# Target mean nearest-neighbour distance within crystals of four elements

Among 12 crystals of four elements, one with a mean nearest-neighbour distance of 1.836 Å is sought. The tolerance is 0.030 Å. Calculations run one by one with MACE 0.3.16 and MACE-MPA-0.

The candidates and their known mean atomic masses are listed below.

```
candidate,structure,mean atomic mass (u)
TiSnPb2O6,Pmm2,67.70
LiScNb2O6,P4/mmm,33.37
Ta4Co2WMo,P4/mmm,140.18
Ca2TiRuO6,I4/m,32.51
MgZr2As3Cl,P4/mmm,66.71
AlFe2BiO6,R3,44.36
GaInTeS,Pm,86.05
EuTiSO2,P4/mmm,52.78
LuYH6O6,P-6,26.14
Ba2FeMoO6,Fm-3m,52.24
Ca2TiSnO6,Amm2,34.27
LiGeNO,Pca2_1,27.39
```

The choice of candidate follows a rule for crystals of four elements. In earlier results, a higher mean atomic mass mostly came with a larger mean nearest-neighbour distance.

1. The search starts with EuTiSO2. The result is 2.229 Å.
2. The target is lower. Hence LuYH6O6 is tried, whose mean atomic mass is lower at 26.14 u. Its value is 1.176 Å.
3. If the last two results are joined by a straight line, the target corresponds to a mean atomic mass of roughly 42.84 u. Among those not yet calculated, AlFe2BiO6 (44.36 u) is nearest, and the result is 2.001 Å.
4. The linear estimate from the last two results is a mean atomic mass of roughly 40.72 u. Ca2TiSnO6, with 34.27 u, is the closest of those left, and its result is 2.012 Å.
5. The result for Ca2TiSnO6 moved away from the target. This runs against the rule of thumb. So the mean atomic mass is not all that counts. The search goes on. As the result is too high, LiGeNO was taken next because of its lower mean atomic mass, 27.39 u, and it gives 1.831 Å.

With this result the search is complete after five runs. This crystal is the answer.